### Finding the pressure for a target band gap in Ba2HfTiO6 (P4/mmm)

At which pressure does the band gap of Ba2HfTiO6 (P4/mmm) come to 2.52 eV, within 0.01 eV? This is answered with calculations in Quantum ESPRESSO 7.5, using PBEsol. Calculations are available only at 0, 3, 6 and 12 GPa.

The search starts at 3 GPa. The result is 2.41 eV. This is too low. With one run, the right direction is unknown. The second run uses 0 GPa. Its result is 2.37 eV. A straight line through the two latest runs suggests about 11.2 GPa. The run is made at 12 GPa, the closest available setting. It gives 2.51 eV. This is within the tolerance of the target. The search stops here.